Adjusting the biaxial strain in the (001) plane to reach a set volume per atom in CoSbO3 (P4mm)

We sought the biaxial strain in the (001) plane at which the volume per atom of CoSbO3 (P4mm) reaches 12.78 Å³ to within 0.02 Å³, using rev-vdW-DF2 calculations in VASP 6.6.1. Runs are available at -1.6, -0.8, 0, +0.8 and +1.6 % and at no other settings.

The first run was performed at 0 % and gave 12.56 Å³. The current result was too low, and given that stretching a crystal usually gives it more volume, the appropriate next setting was +1.6 %. This run returned 12.77 Å³. The result is within the tolerance, and no further runs were needed. In total the search took two runs.